The volume per atom of TaB2 (P6/mmm) is to be brought to 8.84 Å³, within 0.01 Å³, by choosing the biaxial strain in the (0001) plane. The calculations use SIESTA with LDA. Calculations can be done at -0.75, 0, +0.75 and +1.5 % and at no other setting.

The first run, at +0.75 %, gives 8.92 Å³.
It is known that stretching a crystal usually gives it more volume. With the current value too high, the search continues at −0.75 %, which yields 8.77 Å³.
A straight line through the two latest results crosses the target near −0.05 %. The closest available setting is 0 %, and it yields 8.84 Å³.
The result lies close enough to 8.84 Å³, so the search stops after three runs.